# Strain along [0001] under uniaxial stress and the volume per atom of Gd2O3 (P-3m1)

Target: a volume per atom of 14.208 Å³ ± 0.008 Å³ for Gd2O3 (P-3m1). Setting varied: strain along [0001] under uniaxial stress. Method: SevenNet-0+D3(BJ) in SevenNet. Runs are available only at 0, +0.8, +1.6 and +2.4 %.

A first calculation at 0 % yields 14.104 Å³. Because stretching a crystal usually gives it more volume, a value that is too low calls for a move toward +1.6 %. That run gives 14.213 Å³. This meets the target of 14.208 Å³ within the allowed deviation. No further runs are needed. Linear interpolation between the runs places the exact value of 14.208 Å³ at about +1.527 %.